Runs with PBEsol in VASP search for the biaxial strain in the (11-20) plane that brings the density of GaInAsN (R3m) to 6.04 g/cm³, within 0.01 g/cm³. The available settings are -2, -1, 0, +1 and +2 %, and nothing in between can be run.

Run one: 0 %, giving 6.08 g/cm³. Current value: too high. It is known that stretching a crystal usually lowers its density. Accordingly, +1 % comes next and gives 6.04 g/cm³. Here the search ends, since the result is within the tolerance.